Determination of the strain along [100] under uniaxial stress that yields a prescribed volume per atom in TiSi2 (Fddd)

At which strain along [100] under uniaxial stress does the volume per atom of TiSi2 (Fddd) come to 13.31 Å³, within 0.02 Å³? This is determined below with LDA in SIESTA 5.4.2. The settings considered here are restricted to -2.4, -1.2, 0, +1.2 and +2.4 %.

The first run, at 0 %, yields 13.55 Å³. It is known that stretching a crystal usually gives it more volume. With the current value too high, the calculation was therefore repeated at −1.2 %, which yielded 13.43 Å³. A straight line through the last two runs reaches the target at about −2.4 %. The nearest available setting, −2.4 %, gives 13.32 Å³. This lies within the tolerance, and the search was concluded after three runs.